The volume per atom of Mg2SiSnO6 (R3) was to be brought to 10.405 Å³, within 0.010 Å³, by choosing the strain along [0001] under uniaxial stress. Each run used rigid-ion Morse in LAMMPS 22 Jul 2025. Runs were possible only at 0, +1.2, +2.4 and +3.6 %.

The first run, at +2.4 %, gave 10.491 Å³.
It is known that stretching a crystal usually gives it more volume. Because the current value was too high, 0 % was chosen next. It gave 10.318 Å³.
A straight line through the last two runs reached the target at about +1.2 %. The nearest available setting, +1.2 %, gave 10.403 Å³.
That met the target of 10.405 Å³ within the tolerance, which closed the search.